The goal here is to find the strain along [010] under uniaxial stress at which Si3GeO8 (Cmmm) has a density of 4.66 g/cm³, within 0.01 g/cm³. We answer this with PET-OMat-S, using UPET. Keep in mind that the settings are fixed in advance. Only -2.25, -1.5, -0.75 and 0 % can be used.

At -0.75 %, the first run gives a value of 4.69 g/cm³. We know that stretching a crystal usually lowers its density. With the current value too high, this points to 0 % as the next setting, which gives 4.66 g/cm³. Since this is close enough to 4.66 g/cm³, the search is complete.